Calculations with PBE0 in VASP, performed for one candidate at a time, were used to find which of 11 crystals that contain caesium has a band gap of 4.354 eV, within 0.200 eV. The crystal structures used here had previously been relaxed with PBEsol.

The table below lists the known mean atomic mass of each candidate.

| candidate | structure | mean atomic mass (u) |
|---|---|---|
| CsRbTlBiCl6 | F-43m | 84.44 |
| Cs6YSc2As3Se3 | P-62m | 95.86 |
| CsRbYTlCl6 | F-43m | 72.44 |
| Cs2Pb2IBr2Cl3 | Pmm2 | 107.33 |
| Cs2PtI6 | Fm-3m | 135.81 |
| CsKPb2I6 | P4/mmm | 134.78 |
| CsTiTlF6 | P3m1 | 55.46 |
| Cs2PtBr6 | Fm-3m | 104.48 |
| Cs2RbInF6 | Fm-3m | 58.01 |
| Cs2PtCl6 | Fm-3m | 74.84 |
| Cs2KTeH | P4/mmm | 86.71 |

The choice of the next candidate was based on earlier results for crystals that contain caesium, in which a higher mean atomic mass mostly accompanies a smaller band gap. For Cs2PtBr6, the first candidate, the calculated band gap is 3.102 eV. The result falls short of the target. Moving to a lower mean atomic mass, we calculated Cs2KTeH (86.71 u) and obtained 3.092 eV. Contrary to expectation, Cs2KTeH brought the result further away. Other factors besides the mean atomic mass play a role, and the search goes on. With the value below the target, we turned to CsRbYTlCl6, whose mean atomic mass is lower at 72.44 u, giving 5.675 eV. From the last two results, a straight line meets the target at a mean atomic mass of roughly 79.74 u. Among those left, CsRbTlBiCl6 is nearest with 84.44 u, and its result is 3.136 eV. Following the linear estimate of about 78.68 u for the mean atomic mass, the next candidate was Cs2PtCl6 (74.84 u), which yields 4.223 eV. Since its value matches the target of 4.354 eV within the tolerance, this crystal is the one that was looked for.